Among 8 crystals that contain aluminium, we look for one whose shear modulus equals 94.8 GPa within 3.0 GPa. UPET calculates the shear modulus at the PET-OMat-S level for one candidate at a time.

The table below lists the formation energy of each candidate from earlier calculations.

| candidate | formation energy (eV/atom) |
|---|---|
| AlInAs2 (Pmn2_1) | -0.346 |
| Al2GaAsN2 (Imm2) | -0.699 |
| Al2Ga2Sb3As (R3m) | -0.193 |
| Ta3Al2W3C4 (P-3m1) | -0.269 |
| TiAl2GaSb2As2 (Pmm2) | -0.168 |
| Al4NiRhRu2 (R-3m) | -0.804 |
| Al4NiRu3 (Im-3m) | -0.686 |
| Al2Ga2Sb3As (Amm2) | -0.197 |

Within crystals that contain aluminium, a higher formation energy mostly means a lower shear modulus, as earlier results show. This trend steers the selection.

The first candidate is Al2Ga2Sb3As (R3m), with a shear modulus of 30.4 GPa.

To raise the value, we pick a crystal with a lower formation energy, Al4NiRu3 at -0.686 eV/atom. It gives 105.1 GPa.

To bring the value down, we pick a crystal with a higher formation energy, AlInAs2 at -0.346 eV/atom. It gives 31.2 GPa.

After three runs, the search stops with no hit. The rule that guides it points to a formation energy from -0.686 eV/atom to -0.346 eV/atom, and the remaining candidates all lie outside that window. Al4NiRu3 comes closest, with 105.1 GPa.